It is to be determined at which pressure a volume per atom of 11.50 Å³ ± 0.05 Å³ is obtained for Ga3AlN4 (P3m1). PBE calculations are run in GPAW 26.7.0 for this. No settings other than 0, 5, 10 and 20 GPa are accessible for the runs.

First, 20 GPa is tried. This gives 10.80 Å³. Because pressure lowers the volume per atom, a value that is too low indicates on which side the next setting should lie. The setting 10 GPa was taken and yielded 11.24 Å³. The linear estimate from the last two runs is about 4.1 GPa. At 5 GPa, the closest setting available, 11.50 Å³ is obtained. This result is accepted, as it falls within the tolerance of the target. The search required three runs.

The runs are summarised below in the order in which they were made.

```
pressure (GPa)	volume per atom (Å³)
20	10.80
10	11.24
5	11.50
```